This search uses r2SCAN in GPAW 26.7.0 to find out at which biaxial strain in the (111) plane the band gap of BaSnO3 (cubic perovskite) comes to 0.9 eV, within 0.1 eV. Runs can be done only at -1.5, 0, +1.5 and +3 %, and at no other settings.

Run one is at 0 % and comes out at 1.6 eV. This is too high, and the right direction is not yet known. At -1.5 %, the second run gives 1.8 eV.

The result moved the wrong way, so +1.5 %, on the other side, comes next. It gives 1.3 eV. By a linear estimate from the last two points, the target sits at about +3.9 %. The run at +3 %, the closest available, gives 0.9 eV. Close enough to 0.9 eV, so no further runs are needed.